Calculations with PBE, run in Quantum ESPRESSO 7.5, can tell us at which biaxial strain in the (0001) plane the maximum zone-centre phonon frequency without LO shift of Ge (P6_3/mmc) comes to 283.5 cm⁻¹, within a tolerance of 0.9 cm⁻¹. It helps to keep in mind that the calculations cover just -3, -2, -1 and 0 %, and nothing beyond these settings.

At 0 %, the starting point, the result is 279.2 cm⁻¹.

The first run already used a setting at one end of the available range, and its result came out too low. That leaves only settings on one side to try, so the next run uses −2 %. It gives 290.4 cm⁻¹.

If the result changed in a straight line, the target would lie at about −0.8 %. The run at −1 %, the nearest available setting, gives 283.9 cm⁻¹.

At −1 % the result is 283.9 cm⁻¹, which meets the target of 283.5 cm⁻¹. The search took three runs.